The aim is to find the biaxial strain in the (100) plane that brings the in-plane stress of SiGe2Sn3N8 (Pm) to -1.78 GPa, to within 0.40 GPa. Each run is a calculation with PBE in VASP. Calculations are available only at -1.5, -0.75, +0.75 and +1.5 %.

A first run at +0.75 % yields 1.79 GPa. So far the value is too high. It is known that more stretching needs more tensile stress, and this points to -1.5 % as the next setting. The calculation there gives -3.47 GPa. On a straight line through the last two runs, the target falls at roughly -0.78 %. The next run is therefore at -0.75 %, which gives -1.71 GPa. The target is reached within the tolerance, and the search finishes here.